Among 10 films that contain gallium, one with a surface energy of 2.17 J/m² (tolerance 0.05 J/m²) is sought. Each candidate is calculated in turn at the PET-OMAD-S+D3(BJ) level in UPET 0.3.1. Values of mean nearest-neighbour distance for each candidate, from earlier calculations, are listed below.

```
candidate         crystal structure    film  mean nearest-neighbour distance (Å)
AlGa2P3(100)                  I-4m2   3.9 Å                               2.2870
Al4GaP5(100)                   Imm2   7.7 Å                               2.3226
GaP(11-20)                 wurtzite   7.7 Å                               2.3119
AlGa5N6(10-10)                 P31m   4.8 Å                               1.8583
AlGaO3(0001)                    R-3  13.3 Å                               1.8569
AgGaS2(110)                   I-42d  12.0 Å                               2.2956
AlGaInN3(11-20)                P3m1   6.5 Å                               1.8897
GaAlP2(11-20)                  P3m1  11.5 Å                               2.3214
AlGa2As2P(11-20)               P3m1   7.9 Å                               2.3757
Al2Ga3P5(11-20)                 R3m   5.8 Å                               2.3219
```

Among films that contain gallium, a larger mean nearest-neighbour distance has mostly been found together with a lower surface energy in earlier results. This trend is used to select candidates.

1. The search starts with AlGa5N6(10-10), which gives 2.31 J/m².
2. The result exceeds the target. The next candidate has a larger mean nearest-neighbour distance: AlGa2P3(100) (2.2870 Å), which gives 1.03 J/m².
3. A straight line through the last two results puts the target at a mean nearest-neighbour distance of about 1.9052 Å. Of the remaining candidates, AlGaInN3(11-20) comes nearest (1.8897 Å), and it gives 2.00 J/m².

Search status: closed, no match. Expected mean nearest-neighbour distance of the wanted crystal: 1.8583 Å to 1.8897 Å, as inferred from the completed runs and the search rule. Untried candidates in this interval: none. Closest result: AlGa5N6(10-10), with 2.31 J/m².